### Which crystal fits? A target effective electron mass among crystals of four elements

This search covers 13 crystals of four elements. The goal is an effective electron mass of 2.4 mₑ, within 0.1 mₑ. Candidates are calculated one at a time with LDA in SIESTA 5.4.2.

Previous calculations provide the minimum direct gap for all candidates. They are listed in the following table.

| candidate | structure | minimum direct gap (eV) |
|---|---|---|
| Ti4PdPt3Si4 | P-43m | 0.868 |
| GeSnBi4Te8 | C2/m | 0.319 |
| ZnCd2HgS4 | Pm | 0.864 |
| Rb2NbSbO6 | Fm-3m | 1.758 |
| W3MoTe2Se6 | P3m1 | 1.194 |
| NaLiTa2O6 | R3 | 3.322 |
| HfAg4Se2S2 | P-42_1m | 1.520 |
| K2Zn3TeN2 | P6/mmm | 0.843 |
| ScGeBiTe4 | R3m | 0.693 |
| Zn5Hg3SeS7 | P3m1 | 0.346 |
| Al2InB3N6 | P3m1 | 0.844 |
| Ba2ZrTiO6 | Amm2 | 2.945 |
| LiGeBS4 | I-4 | 2.661 |

For crystals of four elements, earlier results link two properties. A larger minimum direct gap mostly comes with a larger effective electron mass. We pick candidates with this in mind. The first calculation is for K2Zn3TeN2. It gives 0.2 mₑ. This is too low. So we pick a crystal with a larger minimum direct gap: NaLiTa2O6, with 3.322 eV. It gives 2.4 mₑ. The value agrees with 2.4 mₑ within the tolerance. So this crystal is the one we wanted.